We look for a crystal among 8 films with (010) faces that contain tellurium with an ionisation energy of 4.98 eV. A deviation of up to 0.03 eV is accepted. Each candidate is calculated separately with the unnamed code at the PBEsol level.

Earlier calculations cover the mean nearest-neighbour distance of each candidate. The values are collected in this table.

| candidate | crystal structure | film | mean nearest-neighbour distance (Å) |
|---|---|---|---|
| Ga10Hg5Te4Se6(010) | – | 9 Å, Te at the surface | 2.589 |
| Ga2In2Te5S(010) | Cm | 4.2 Å | 2.552 |
| Pb2Bi2Te5(010) | Cm | 6.3 Å | 2.938 |
| Ag2SiTe3(010) | Cmc2_1 | 11.4 Å | 2.563 |
| ZrInAgTe3(010) | P2_1/m | 8.2 Å | 2.799 |
| GeSnSb2Te5(010) | Cm | 12.2 Å | 2.840 |
| ZnCd2Hg3Te3S3(010) | Cm | 19.5 Å | 2.509 |
| Mg2Zn3Te5(010) | R3m | 6.6 Å | 2.629 |

For films with (010) faces that contain tellurium, earlier results link mean nearest-neighbour distance and ionisation energy. As the mean nearest-neighbour distance rises, the ionisation energy usually falls. The choice follows that link. First up is ZnCd2Hg3Te3S3(010), with an ionisation energy of 5.18 eV. Above target. The next choice is Ga10Hg5Te4Se6(010), with a larger mean nearest-neighbour distance of 2.589 Å. Its result is 4.76 eV. A straight line through the last two results puts the target at a mean nearest-neighbour distance of about 2.547 Å. Of the remaining candidates, Ga2In2Te5S(010) comes nearest (2.552 Å). It gives 5.59 eV. A linear estimate from the last two points suggests a mean nearest-neighbour distance near 2.579 Å. The closest remaining crystal is Ag2SiTe3(010), at 2.563 Å. The result is 4.96 eV. This crystal matches the target within the tolerance. The search is done.